Which of 8 titanium-doped crystals has a substitution energy of 1.01 eV, within 0.09 eV? The substitution energy is calculated with rVV10 in the unnamed plane-wave code for one candidate at a time.

Distance to the site's neighbours from earlier calculations, by candidate:

```json
[
  {"candidate": "InBi3Se6", "crystal structure": "Cm", "defect": "Ti-doped, cell of 30 atoms", "mean distance to neighbours (Å)": 2.696},
  {"candidate": "Hf2TaSnS8", "crystal structure": "P3m1", "defect": "Ti-doped, cell of 48 atoms", "mean distance to neighbours (Å)": 2.481},
  {"candidate": "Zr2HfTe2Se2S2", "crystal structure": "C2", "defect": "Ti-doped, cell of 27 atoms", "mean distance to neighbours (Å)": 2.651},
  {"candidate": "Sb2TeSe2", "crystal structure": "R3m", "defect": "Ti-doped, cell of 35 atoms", "mean distance to neighbours (Å)": 2.776},
  {"candidate": "GeBi2Te4", "crystal structure": "R-3m", "defect": "Ti-doped, cell of 28 atoms", "mean distance to neighbours (Å)": 2.917},
  {"candidate": "ScVBr6", "crystal structure": "P-31m", "defect": "Ti-doped, cell of 48 atoms", "mean distance to neighbours (Å)": 2.558},
  {"candidate": "GeBiSb3Se7", "crystal structure": "P3m1", "defect": "Ti-doped, cell of 48 atoms", "mean distance to neighbours (Å)": 2.695},
  {"candidate": "NbS3", "crystal structure": "P-1", "defect": "Ti-doped, cell of 32 atoms", "mean distance to neighbours (Å)": 2.567}
]
```

For titanium-doped crystals, earlier results indicate that substitution energies mostly fall as distances to the site's neighbours rise. Candidates are chosen accordingly. The search begins with Ti-doped InBi3Se6, which gives -1.21 eV. The value is too low. Ti-doped ScVBr6, with a smaller distance to the site's neighbours of 2.558 Å, comes next and gives 1.48 eV. A straight line through the last two results puts the target at a distance to the site's neighbours of about 2.582 Å. Nearest among those left: Ti-doped NbS3 (2.567 Å), giving -0.69 eV. In total, three runs were made. The wanted distance to the site's neighbours was expected between 2.558 Å and 2.567 Å, judging by the results and the rule that directed the search. The untried candidates all lie outside this range. The closest result belongs to Ti-doped ScVBr6: 1.48 eV.